**Locating the biaxial strain in the (001) plane that yields a desired density for YSc2InN4 (P2/m)**

Using VASP 6.6.1 with PBEsol, we search for the biaxial strain in the (001) plane that brings the density of YSc2InN4 (P2/m) to 5.597 g/cm³ within 0.020 g/cm³. Runs can be carried out only at 0, +1.2, +2.4 and +3.6 %, with no intermediate settings.

The search begins at 0 %, with a result of 5.890 g/cm³.

The value obtained so far is too high. It is known that stretching a crystal usually lowers its density, so the search moves to +1.2 % and obtains 5.786 g/cm³.

A linear estimate from the last two points places the target near +3.4 %. We run the closest setting, +3.6 %, and obtain 5.589 g/cm³.

The result is close enough to the target of 5.597 g/cm³, so no further runs are needed.